Let's find the pressure at which the mean nearest-neighbour distance of Sr2MgWO6 (I4/m) hits 2.0309 Å, within 0.0030 Å. We use SIESTA 5.4.2 with PBE for each run. Keep in mind that runs are possible only at 0, 5, 10 and 20 GPa, and at no other setting.

Starting at 0 GPa, we get 2.0939 Å. The result is too high. It helps to recall that pressure usually brings the atoms closer together. Following that, we try 5 GPa, which gives 2.0754 Å. The linear estimate from the last two runs is about 17.0 GPa. We take 20 GPa, the nearest setting we have, which gives 2.0323 Å. This result is close enough to the target of 2.0309 Å, which ends the search.

Here are all the runs described above, in the order they were made.

| pressure (GPa) | mean nearest-neighbour distance (Å) |
|---|---|
| 0 | 2.0939 |
| 5 | 2.0754 |
| 20 | 2.0323 |